In this example, the biaxial strain in the (001) plane is sought at which the band gap of SiSe2 (Ibam) reaches 1.95 eV, within 0.01 eV. The question is answered by calculations with r2SCAN+rVV10 in VASP 6.6.1. It should be kept in mind that runs are possible at -1.5, -0.75, 0, +0.75 and +1.5 % and at no other settings.

The search is started at 0 %, where 2.00 eV is obtained.

Here the result lies too high. To find out which way to go, a second run is needed, and it is made at +1.5 %. A value of 2.08 eV is obtained.

The next setting is found with a straight line through the last two runs, which meets the target at about -0.94 %. At -0.75 %, the nearest setting available, a value of 1.95 eV is obtained.

The difference from the target, 1.95 eV, is now within the tolerance, so the search can be ended.